Adjusting biaxial strain in the (100) plane to bring SnO2 (rutile) to a target density

Question: at which biaxial strain in the (100) plane does the density of SnO2 (rutile) reach 6.967 g/cm³, within 0.010 g/cm³? I answer it with r2SCAN calculations in the unnamed plane-wave code. I can only run the calculations at -3.6, -2.4, -1.2 and 0 %.

I start at -3.6 %, which gives 7.103 g/cm³.
The value so far is too high. Since stretching a crystal usually lowers its density, I moved to -1.2 %, which gives 6.963 g/cm³.
The result matches the target of 6.967 g/cm³ closely enough, so I end the search.
Interpolating between runs places exactly 6.967 g/cm³ near -1.27 %.